**Which of the crystals of space group P-3m1 has the wanted formation energy**

Target: a formation energy of −0.4894 eV/atom, within 0.1000 eV/atom, among 13 crystals of space group P-3m1. Candidates are computed in turn with r2SCAN in VASP 6.6.1.

The mean nearest-neighbour distance of every candidate is known from earlier calculations and listed below.

```
candidate   mean nearest-neighbour distance (Å)
Mg3Sb2                                   2.8793
Ta2NbGe3                                 2.6140
Cu2Pt                                    2.5523
MgZn2O3                                  2.1169
MgZn2Se3                                 2.6730
TaWN2                                    2.1990
ZrTi2O6                                  2.0552
YAl2BiO6                                 1.9442
CsCu3S2                                  2.3955
Ag3Bi2SbO6                               2.4315
ZnCd2O3                                  2.2622
Hf2SnO6                                  2.1763
MgZn2S3                                  2.5454
```

Earlier results for crystals of space group P-3m1 show that a larger mean nearest-neighbour distance mostly goes with a higher formation energy, which guides the choice.

Ag3Bi2SbO6 comes first. Its formation energy is −0.6524 eV/atom. To go up, the next choice is MgZn2S3, whose mean nearest-neighbour distance of 2.5454 Å is larger. It gives −0.9964 eV/atom. Moving away from the target, MgZn2S3 shows that mean nearest-neighbour distance is not the only factor. The search goes on. To go up, the next choice is MgZn2Se3, whose mean nearest-neighbour distance of 2.6730 Å is larger. It gives −0.8236 eV/atom. Since the result falls short of the target, the next candidate is chosen with a larger mean nearest-neighbour distance. This is Mg3Sb2, with a mean nearest-neighbour distance of 2.8793 Å, and its calculation yields −0.4814 eV/atom. The result meets the target of −0.4894 eV/atom, which ends the search with this crystal.